The question here is at which share of Se replaced by Te the lattice parameter a of HfSeS (single layer) reaches 3.716 Å, within 0.005 Å. I answer it with calculations using PBEsol in the unnamed code. For reference, the settings that can be run are 0, 25, 50, 75 and 100 %. Values in between cannot be computed directly.

The run at 50 % comes out at 3.688 Å. This is below the target. To see how the value responds, I run at 100 % as well and get 3.733 Å.

From the last two runs, a linear estimate gives 81 %. The closest setting available is 75 %, and it gives 3.706 Å. Between 75 % and 100 % the result passes the target of 3.716 Å, but neither of these two neighbouring settings lands within the tolerance. The nearest result is 3.706 Å, from 75 %. A straight-line estimate puts the target at about 84 %.

The runs described so far are listed below in the order in which they were done.

```
share replaced (%)  a (Å)
50                  3.688
100                 3.733
75                  3.706
```